Here we ask which of 13 crystals of space group R3 comes within 0.10 eV of a band gap of 3.44 eV. Calculations with LDA in SIESTA 5.4.2 are run for one candidate after another. For the geometry, we relied on structures that had already been relaxed with PBEsol. Here is the mean atomic mass of each candidate, known before the search begins.

| candidate | mean atomic mass (u) |
|---|---|
| KLiTaNbS6 | 51.23 |
| Ru3MoGe4 | 86.21 |
| Sc3Al4GaO12 | 25.23 |
| Pd4Si3Ge | 72.82 |
| Ta3MoO6 | 73.48 |
| Sc2AlN3 | 26.49 |
| Li4TaNb3O12 | 33.97 |
| V3MoO6 | 34.48 |
| AlIn2N3 | 49.77 |
| Pt4Bi7Sb | 197.08 |
| Nb3MoO6 | 47.07 |
| Li4Ta3NbO12 | 42.78 |
| CdPO3 | 38.28 |

When choosing among crystals of space group R3, it helps that a higher mean atomic mass has mostly gone with a smaller band gap in earlier results for such crystals. We let this guide the search. First up is V3MoO6. Its band gap is 0.00 eV. Too low. The next candidate should have a lower mean atomic mass, so we pick Sc3Al4GaO12, with 25.23 u, and get 4.56 eV. That is too high, so next we take a crystal with a higher mean atomic mass: Li4TaNb3O12, whose mean atomic mass is 33.97 u. It gives 3.34 eV. The search ends with Li4TaNb3O12, whose result of 3.34 eV meets the target of 3.44 eV after three runs.